Among 11 crystals that contain selenium, a crystal with a density of 3.32 g/cm³ is sought, with a tolerance of 0.20 g/cm³. Each candidate is calculated in turn, using PBE in ABINIT. The candidates and their known mean atomic masses are listed below.

\begin{tabular}{lrr}
\hline
candidate & structure & mean atomic mass (u) \\
\hline
Pb4TeSe3 & Pm-3m & 149 \\
AgBiSe2 & R-3m & 119 \\
Hg4Se3S & P-43m & 134 \\
NaAsSeS & R3m & 52 \\
ZnCd3Se4 & P-43m & 90 \\
NaBiSeS & R3m & 86 \\
Sc3CuTeSeS3 & P-6 & 56 \\
CdSnSe2 & P4/mmm & 97 \\
NaSbSeS & R3m & 64 \\
CdHgSeS & P3m1 & 106 \\
NaPSeS & R3m & 41 \\
\hline
\end{tabular}

For crystals that contain selenium, earlier results link mean atomic mass and density. Those with a higher mean atomic mass mostly have a higher density. This relation guides the choice.

The first candidate, CdHgSeS, gives 6.21 g/cm³. The result is above the target. The next candidate, NaAsSeS, has a lower mean atomic mass of 52 u and gives 3.92 g/cm³. Since the result lies above the target, a crystal with a lower mean atomic mass is taken next: NaPSeS, at 41 u, which gives 3.34 g/cm³. The target was 3.32 g/cm³, and this result lies within the tolerance. This crystal is therefore the one that was sought.